At what pressure does the band gap of CO2 (P6_222) come to 6.53 eV within 0.02 eV? I determined this with AM05 calculations in VASP. The available runs cover 0, 3, 6, 9 and 12 GPa and nothing in between.

Starting at 0 GPa, I obtain 6.19 eV. My first run used a setting at one end of the available range, and the value came out too low. That left only the settings on one side. I ran 6 GPa next, and it gave 6.38 eV. The linear estimate from the last two points is 10.7 GPa. I take 12 GPa as the nearest available setting. It gives 6.53 eV. This result meets the target within the tolerance, and three runs were enough.